The aim is to find the biaxial strain in the (10-10) plane at which the volume per atom of AlN (wurtzite) reaches 10.341 Å³, within 0.010 Å³. Calculations with MEAM in LAMMPS are used to answer this. Only the settings -3.6, -2.4, -1.2 and 0 % were available for the runs.

At 0 %, the first calculation gives a value of 10.440 Å³. At this point the result is too high. It is known that stretching a crystal usually gives it more volume. This points the search toward -1.2 %, where the value is 10.345 Å³. The value is close enough to the target, and the search ends after two runs.